# Screening of crystals that contain platinum by formation energy

Using PBEsol in VASP, the formation energy of 10 crystals that contain platinum is calculated one candidate at a time until one lies within 0.04 eV/atom of -0.36 eV/atom. The table below lists the volume per atom of each candidate from earlier calculations.

| candidate | volume per atom (Å³) |
|---|---|
| ZrTiPt2Si2 (Pmn2_1) | 15.34 |
| BaPtP (P2_13) | 23.12 |
| NiPdPt (P3m1) | 13.54 |
| MnNi2Pt (Cmmm) | 12.29 |
| FeCoNiPt (P4/mmm) | 11.97 |
| Ni3PtSiSn (P3m1) | 13.40 |
| Ga2Pt8Te (P4/mmm) | 16.00 |
| Fe2CoPt (Cmcm) | 12.19 |
| NiCu2Pt (R3m) | 12.29 |
| ZrPtTe2S2 (Cm) | 23.71 |

For crystals that contain platinum, earlier results indicate that the formation energy is mostly lower where the volume per atom is larger. The choice of candidates follows this.

1. We start with ZrPtTe2S2, which gives -0.75 eV/atom.
2. The result falls short of the target. The next candidate therefore has a smaller volume per atom: BaPtP (23.12 Å³), which gives -1.11 eV/atom.
3. Contrary to the rule of thumb, BaPtP lies further from the target. The volume per atom alone does not decide the result, and the search goes on. Being below the target, this calls for a smaller volume per atom. Ga2Pt8Te, at 16.00 Å³, gives -0.34 eV/atom.

The crystal matches the target value -0.36 eV/atom within the tolerance, which ends the search.